### Matching a wanted maximum zone-centre phonon frequency without LO shift within crystals of three elements

The aim is to find which of 13 crystals of three elements has a maximum zone-centre phonon frequency without LO shift of 345 cm⁻¹ to within 20 cm⁻¹. Candidates are taken one at a time and calculated with PBEsol in VASP 6.6.1. We start from results that are already available. Earlier calculations give the following values of volume per atom for the candidates.

\begin{tabular}{lrr}
\hline
candidate & structure & volume per atom (Å³) \\
\hline
NaAu2N & P4/mmm & 20.9 \\
YNbO4 & P2\_1 & 11.8 \\
Al2BP3 & I-4m2 & 17.3 \\
GeTeO4 & Cmmm & 11.9 \\
YAlN2 & R3m & 14.1 \\
NiAgIr2 & P4/mmm & 13.8 \\
AlGa2N3 & P6\_3mc & 11.1 \\
TiSiO4 & Cmmm & 9.1 \\
BaMoSe4 & I4\_1/a & 30.7 \\
Al4SbAs3 & Amm2 & 24.5 \\
YHfN2 & R-3m & 12.6 \\
Na2PtI6 & Fm-3m & 36.2 \\
Na6ICl5 & Cmmm & 24.0 \\
\hline
\end{tabular}

In crystals of three elements, as earlier results show, the maximum zone-centre phonon frequency without LO shift mostly decreases as the volume per atom becomes larger. This served as our guide in the search. The search begins with Na2PtI6. Its maximum zone-centre phonon frequency without LO shift is 190 cm⁻¹. Too low, so we move to a smaller volume per atom. The candidate BaMoSe4 has 30.7 Å³ and gives 353 cm⁻¹. This crystal is the one the search was after. Finding it took two runs in total.